**Searching sheets that contain sulfur for a chosen electron affinity**

Here we have 11 sheets that contain sulfur. We want one whose electron affinity is 4.244 eV, give or take 0.060 eV. The runs use PBEsol in GPAW, one candidate at a time. Before these calculations, all structures had been relaxed with r2SCAN+D3(BJ).

The table shows the band gap for each candidate. These values come from earlier calculations.

\begin{tabular}{lrr}
\hline
candidate & form & band gap (eV) \\
\hline
WMoSe3S & 2 layers & 1.142 \\
InS & 2 layers & 1.337 \\
HfTiS4 & single layer & 0.373 \\
Hf3SeS5 & 3 layers & 0.976 \\
Hf2SnS6 & single layer & 1.038 \\
TiSn2S6 & 2 layers & 0.484 \\
MoS2 & single layer & 1.665 \\
HfS2 & 3 layers & 1.058 \\
Pt2SnSe4S2 & single layer & 1.705 \\
HfSeS & 3 layers & 0.538 \\
HfS3 & single layer & 0.987 \\
\hline
\end{tabular}

For sheets that contain sulfur, earlier results link band gap and electron affinity. Where the band gap is larger, the electron affinity is mostly smaller. This helps us pick candidates.

First we calculate Hf3SeS5. Its electron affinity is 5.199 eV.

The result is too high. A crystal with a larger band gap should help. We choose MoS2, at 1.665 eV, and get 4.321 eV.

This lies above the target. So we move to a larger band gap. Pt2SnSe4S2 has 1.705 eV and gives 4.256 eV.

The result is close enough to 4.244 eV, and the search stops here.